A search of films with (010) faces for a prescribed ionisation energy

Calculations with PBE in Quantum ESPRESSO are made, one candidate after another, to find which of 11 films with (010) faces reaches an ionisation energy of 3.108 eV within 0.200 eV. Previous calculations have established the mean nearest-neighbour distance of all candidates. The values are collected in the table that follows.

```
candidate         crystal structure    film  mean nearest-neighbour distance (Å)
Al2Ga2InAs5(010)                 Cm   6.2 Å                                 2.49
GePbO4(010)                    Cmmm  13.7 Å                                 1.98
Zn3Te2S(010)                     Cm  18.9 Å                                 2.47
HfTiO4(010)                      Pc  15.0 Å                                 1.90
La2ScInO6(010)               P2_1/c   8.6 Å                                 2.15
SiGeO4(010)                      Pc  21.4 Å                                 1.66
Ga3AlN4(010)                     Cm   8.0 Å                                 1.89
Cs2CuAgO2(010)                 C2/m   8.9 Å                                 2.23
Ga3In2P5(010)                    Cm   4.0 Å                                 2.36
TaNbO5(010)                      Cm   7.7 Å                                 1.87
Ba2PdO3(010)                   Immm   8.3 Å                                 2.25
```

The selection is guided by a trend found earlier for films with (010) faces: those with a larger mean nearest-neighbour distance tend to have a lower ionisation energy.

The first candidate is Ga3AlN4(010), for which the ionisation energy comes out as 5.746 eV.

The value lies above the target. The search therefore turns to Ba2PdO3(010), whose mean nearest-neighbour distance of 2.25 Å is larger, and obtains 3.043 eV.

Since this result is within the tolerance, the crystal in question is the one looked for.